Using MACE-MPA-0 in MACE, we seek the pressure for which the change in volume per atom of Li3P (P6_3/mmc) comes to −15.71 %, allowing a tolerance of 0.60 %. Only the settings 3, 6, 9 and 12 GPa were available for the calculations, and any answer must be drawn from them.

A first calculation at 6 GPa gives −11.79 %. This is too high, and a single run does not show which way to go, so a second run is made at 3 GPa. It gives −6.66 %. A linear estimate from the last two runs points to about 8.3 GPa, so we run at 9 GPa, the closest available setting, and obtain −15.77 %. That is close enough to the target of −15.71 %, and the search is complete after three runs.